Calculations with PBEsol in VASP 6.6.1 are used to find the biaxial strain in the (001) plane at which the in-plane stress of Hf3TiC4 (Pmmm) comes to -11.768 GPa, allowing a deviation of 1.000 GPa. It should be understood that results can be obtained solely at -2, -1, +1 and +2 %.

Starting at +2 %, one obtains 10.549 GPa. The value obtained so far is too high. Since more stretching needs more tensile stress, the next run is made at -1 %, which gives -5.836 GPa. A linear estimate from the last two results places the target near -2.1 %. The run is therefore made at -2 %, the closest setting available, and yields -12.056 GPa. This value lies within the tolerance, so no further runs are needed.